Task: tune the biaxial strain in the (010) plane until SrCu2O3 (Cmmm) has a density of 5.68 g/cm³, within 0.02 g/cm³. All runs are PBEsol in GPAW. The available settings are limited to -3.6, -2.4, -1.2 and 0 %, and the answer must be sought among these.

We started at 0 % and got 5.55 g/cm³. -2.4 % is the next setting to try, since the current value is too low and stretching a crystal usually lowers its density. It comes out at 5.73 g/cm³. Going by a linear estimate, about -1.7 %. The nearest setting is -1.2 %, giving 5.64 g/cm³. This search ends without a match. The target, 5.68 g/cm³, lies between the results of the neighbouring settings -2.4 % and -1.2 %, and neither is close enough. -1.2 % comes nearest, giving 5.64 g/cm³. A linear estimate puts 5.68 g/cm³ at roughly -1.7 %.